## Selection of a crystal by density from crystals of the Cu3Au type

We sought, among 12 crystals of the Cu3Au type, a crystal with a density of 12.68 g/cm³ to within 0.40 g/cm³. Candidates were calculated one after another with r2SCAN using GPAW.

For all candidates, the mean atomic mass is known in advance, as listed below.

| candidate | mean atomic mass (u) |
|---|---|
| Hf3Cu | 149.75 |
| AlCu3 | 54.41 |
| Ga3Rh | 78.02 |
| BaBi3 | 191.07 |
| Zr3Cu | 84.30 |
| Nb3Ge | 87.84 |
| Ni3Ru | 69.29 |
| TiPt3 | 158.28 |
| Ag3Au | 130.15 |
| VRu3 | 88.54 |
| LuAl3 | 63.98 |
| AgAu3 | 174.69 |

The choice of candidates was guided by earlier results for crystals of the Cu3Au type, in which a higher mean atomic mass mostly goes with a higher density.

1. For AlCu3, the first candidate, the calculation yields 7.44 g/cm³.
2. With the value below the target, the search moved to Ag3Au, a crystal with a higher mean atomic mass (130.15 u), which gives 12.40 g/cm³.

This crystal thus satisfies the target of 12.68 g/cm³ within the tolerance and is the one sought.